In this section I look among 9 crystals that contain germanium for one whose effective electron mass is 0.78 mₑ, to within 0.01 mₑ. Each candidate was calculated in turn with optB88-vdW, using VASP. The atomic positions and cell shapes are those obtained by an earlier relaxation with PBE. I begin with the band gap of the candidates, known from earlier calculations and given in the table below.

| candidate | structure | band gap (eV) |
|---|---|---|
| Si4GeSnO12 | C2 | 3.60 |
| MgGeO3 | C2/m | 2.69 |
| GeSnTeSe | R3m | 0.46 |
| Ti2Ge3SnO9 | P4/mmm | 1.43 |
| ZrSiGeO6 | P2 | 4.29 |
| Y2GeSnO7 | Cm | 3.27 |
| GePb2O6 | C222 | 0.67 |
| ZrGe3O8 | P-4m2 | 2.16 |
| SiGeSnO6 | P2 | 2.66 |

Earlier results for crystals that contain germanium show that those with a larger band gap mostly have a larger effective electron mass. I use this to guide the choice of the next candidate.

1. For GePb2O6, the first candidate, I obtain 0.33 mₑ.
2. The result is below the target. Moving to a larger band gap, I took ZrSiGeO6, at 4.29 eV, which gives 0.78 mₑ.

This crystal is the one sought, and two runs were enough to find it.